The task is to find, among 9 crystals of space group C2 that contain oxygen, one whose band gap equals 1.61 eV within 0.20 eV. Each candidate is calculated in turn with GPAW at the HSE06@PBE level. The geometries used here had been relaxed with PBEsol. Known values of the mean atomic mass are given for all candidates in the following table.

```json
[
  {"candidate": "NaLiAl2Si4O12", "mean atomic mass (u)": 19.4},
  {"candidate": "Si3TeO8", "mean atomic mass (u)": 28.3},
  {"candidate": "GeO2", "mean atomic mass (u)": 34.9},
  {"candidate": "LaYSi2O7", "mean atomic mass (u)": 36.0},
  {"candidate": "Si3SO8", "mean atomic mass (u)": 20.4},
  {"candidate": "Sn3CO8", "mean atomic mass (u)": 41.3},
  {"candidate": "Al2In2S5O", "mean atomic mass (u)": 46.0},
  {"candidate": "Si3PbO8", "mean atomic mass (u)": 35.0},
  {"candidate": "Si3SeO8", "mean atomic mass (u)": 24.3}
]
```

In earlier results for crystals of space group C2 that contain oxygen, the mean atomic mass and the band gap mostly change in opposite directions: a higher mean atomic mass is accompanied by a smaller band gap. The choice of candidates follows this trend. A first calculation is made for Si3SeO8, giving 5.50 eV. The value exceeds the target. Next, Sn3CO8 is chosen for its higher mean atomic mass (41.3 u), and 2.83 eV is obtained. Too high a value calls for a higher mean atomic mass, and Al2In2S5O, with 46.0 u, is calculated next, yielding 1.70 eV. The crystal looked for is thus identified, its result matching the target of 1.61 eV.